## Picking a crystal by surface energy from among films with (111) faces

The question here is which of 16 films with (111) faces has a surface energy of 0.99 J/m², within 0.06 J/m². We calculate the surface energy one candidate at a time with PET-OMat-S in UPET. From earlier calculations, we already know the mean nearest-neighbour distance of each candidate:

| candidate | crystal structure | film | mean nearest-neighbour distance (Å) |
|---|---|---|---|
| La3In(111) | Cu3Au type | 11.7 Å | 3.4518 |
| La3Sn(111) | Cu3Au type | 8.7 Å | 3.4560 |
| Ni3Pt(111) | Cu3Au type | 4.2 Å | 2.4905 |
| NiSi2(111) | fluorite | 15.6 Å | 2.3301 |
| MgZr3(111) | Cu3Au type | 7.7 Å | 3.0738 |
| FePd3(111) | Cu3Au type | 9.0 Å | 2.6467 |
| Ti3Ag(111) | Cu3Au type | 4.7 Å | 2.7572 |
| Be2B(111) | antifluorite | 7.9 Å | 1.9378 |
| Ba(111) | fcc | 7.1 Å | 4.3824 |
| Cr(111) | bcc | 4.9 Å | 2.2504 |
| Th3Na(111) | Cu3Au type | 14.3 Å | 3.4616 |
| LaPd3(111) | Cu3Au type | 9.6 Å | 2.8976 |
| Ni3Cu(111) | Cu3Au type | 4.0 Å | 2.4231 |
| Mn3Ge(111) | Cu3Au type | 10.4 Å | 2.5568 |
| PdSb2(111) | Pa-3 | 3.7 Å | 2.8222 |
| CoSi2(111) | fluorite | 12.2 Å | 2.3077 |

Earlier results give a useful rule for films with (111) faces: where the mean nearest-neighbour distance is larger, the surface energy is mostly lower. We let this guide the choice.

First up is FePd3(111), with a surface energy of 1.43 J/m². The result exceeds the target. The next choice, LaPd3(111), has a larger mean nearest-neighbour distance of 2.8976 Å and gives 0.97 J/m². This result is close enough to 0.99 J/m², which makes it the crystal we were after.